Using r2SCAN in VASP, we compute the change in volume per atom of 14 point defects in crystals that contain arsenic one by one until a candidate reaches -2.11 % within 0.20 %.

Earlier calculations give the following values of distance to the site's neighbours for the candidates.

| candidate | crystal structure | defect | mean distance to neighbours (Å) |
|---|---|---|---|
| Ga2In2AsP3 | Cmm2 | Te-doped, cell of 32 atoms | 2.7697 |
| Al2AsP | Pm | 8.33% C | 2.0036 |
| Al7GaAs8 | P-4m2 | Mg-doped, cell of 32 atoms | 2.5620 |
| Rh2As | antifluorite | 12.5% Sb | 2.5648 |
| Ga7Sb6As | R3m | Sn-doped, cell of 42 atoms | 2.6120 |
| Ga4SbAsP2 | Amm2 | Ge-doped, cell of 32 atoms | 2.4528 |
| WMoAs2P2 | Cm | 12.5% Te | 2.6448 |
| MoSiAs | P4/nmm | Al-doped, cell of 24 atoms | 2.5661 |
| GaInAsN | I2_12_12_1 | Al-doped, cell of 32 atoms | 2.2083 |
| Al4In4Sb3As5 | Cm | 12.5% Si | 2.5037 |
| ZrAs | P6_3/mmc | 25% P | 2.5990 |
| Al2InSbAs2 | P3m1 | 11.1% Se | 2.6631 |
| In4SbAs2P | R3m | Te-doped, cell of 32 atoms | 2.9014 |
| Al2Ga3As5 | R3m | Zn-doped, cell of 30 atoms | 2.4428 |

In earlier results for point defects in crystals that contain arsenic, crystals with a larger distance to the site's neighbours mostly show a larger change in volume per atom. The search relies on this trend.

The first candidate is WMoAs2P2 with 12.5% Te, whose change in volume per atom comes out at 2.06 %. This is too high, so we turn to a crystal with a smaller distance to the site's neighbours: Al2AsP with 8.33% C, with a distance to the site's neighbours of 2.0036 Å, gives -2.20 %. This crystal is therefore the one we look for, and the search ends.